Which of 11 crystals of four elements has a band gap of 1.09 eV, within 0.10 eV? I calculate the band gap one candidate at a time with vdW-DF-C09 in SIESTA 5.4.2. I used structures that had already been relaxed with r2SCAN.

Below, I list the known mean atomic mass of every candidate.

| candidate | mean atomic mass (u) |
|---|---|
| CaZrAl2O6 (R32) | 28.1 |
| Ta2NbV3N6 (P-6) | 57.6 |
| Al3Ga3In2As8 (C2) | 69.9 |
| KYMgH6 (P3m1) | 17.6 |
| TaNbRu3W (P4mm) | 126.8 |
| HfAl2PbO6 (R32) | 53.6 |
| In8Sb3As2P3 (Pm) | 95.4 |
| ZrHfAl4C5 (R3m) | 39.8 |
| CaLaAlO4 (I4mm) | 38.6 |
| ZrHfTi2Si4 (Pmmm) | 59.7 |
| KMgScH6 (P-6m2) | 12.7 |

Within crystals of four elements, earlier results link a higher mean atomic mass to a smaller band gap in most cases. I let this steer the search.

Starting with TaNbRu3W, I obtain 0.00 eV.

Below the target, so the next candidate should have a lower mean atomic mass. In8Sb3As2P3, at 95.4 u, gives 0.00 eV.

That is too low, so I turn to a crystal with a lower mean atomic mass: Al3Ga3In2As8, at 69.9 u. It gives 0.54 eV.

The linear estimate from the last two runs is a mean atomic mass near 43.9 u. The closest remaining candidate is ZrHfAl4C5, at 39.8 u. It gives 0.00 eV.

Contrary to the rule of thumb, the result for ZrHfAl4C5 drifted away from the target. The mean atomic mass is not the only factor. Since the value falls short, I move to a lower mean atomic mass and choose KMgScH6 (12.7 u). The result is 1.13 eV.

That puts it within the tolerance of the target, so this is the crystal sought, found after five runs.